CaCoAgAs2 (I-4m2): adjusting biaxial strain in the (110) plane to reach a required density

We seek the biaxial strain in the (110) plane for which the calculated density of CaCoAgAs2 (I-4m2) equals 6.301 g/cm³ within 0.005 g/cm³. All runs use PET-OMat-S in UPET. Calculations are available only at the following settings: -2.25, -1.5, -0.75 and 0 %.

Starting at −2.25 %, the calculation gives 6.327 g/cm³. Result so far: too high. Physical basis for the next step: stretching a crystal usually lowers its density. Next setting: −1.5 %, giving 6.301 g/cm³. The result lies within the tolerance of the target value, and the search stops after two runs.